Our task is to find the biaxial strain in the (001) plane at which CdSnSb2 (I-42d) has a strain normal to the plane of -1.548 %, within 0.200 %. Calculations with r2SCAN, run in VASP, will answer it. We can carry out runs at -1.5, -0.75, +0.75 and +1.5 % and at no other settings.

We begin at +0.75 % and obtain -0.824 %.
So far the value is too high. Physics gives a clear hint here: a crystal that is stretched in a plane usually gets thinner across it. Following that hint, we move to +1.5 % and obtain -1.686 %.
We have our answer: +1.5 %, giving -1.686 %. It took two runs to get there.